**Finding the share of Mo replaced by Ru that gives WMo (Amm2) its target density**

At which share of Mo replaced by Ru does the density of WMo (Amm2) hit 15.7 g/cm³, within 0.1 g/cm³? We find out by running PBE calculations in SIESTA 5.4.2. The settings available for runs are 0, 33.3, 66.7 and 100 %, and only those.

We start at 0 % and get 14.5 g/cm³. Too low at the very first setting, which was already at the edge of the range. So the search can only continue on one side, and 66.7 % is the next stop. It returns 15.2 g/cm³.

The last step went the right way but not far enough, so we go further, to 100 %. It gives 15.7 g/cm³. Good enough: it is inside the tolerance band around 15.7 g/cm³, so no further runs are needed.